**Picking one of the crystals that contain zirconium by its bulk modulus**

Among 12 crystals that contain zirconium, we are looking for one whose bulk modulus is 263 GPa, to within 2 GPa. Each candidate is calculated in turn with rigid-ion Morse in LAMMPS.

From earlier calculations, we already know the volume per atom of each candidate. The table below lists these values.

```
candidate,volume per atom (Å³)
SrZrAl2O6 (P4/mmm),10.172
ZrGeO4 (P2/c),12.204
Ba2ZrGeO6 (P4/mmm),13.468
Sr2ZrSnO6 (Fm-3m),13.914
Ba2SrZr3O9 (P4/mmm),14.644
Ba2ZrTiO6 (Fm-3m),13.710
ZrGeO4 (P4/nbm),10.381
Ba4SrZr5O15 (Cmmm),14.697
ZrTi2SnO8 (I-4),11.077
ZrSi2SnO8 (Cm),24.220
Ba3ZrTi2O9 (P-3m1),13.419
BaCaZr2O6 (Pmm2),14.473
```

Earlier results show that, for crystals that contain zirconium, the bulk modulus is mostly lower where the volume per atom is larger. This is the rule we use to pick candidates.

The first candidate is BaCaZr2O6, and its bulk modulus comes out at 170 GPa.

Too low. The next candidate should have a smaller volume per atom, so we pick ZrGeO4 (P4/nbm), with 10.381 Å³, and get 262 GPa.

This crystal matches the target of 263 GPa, so the search ends after two runs.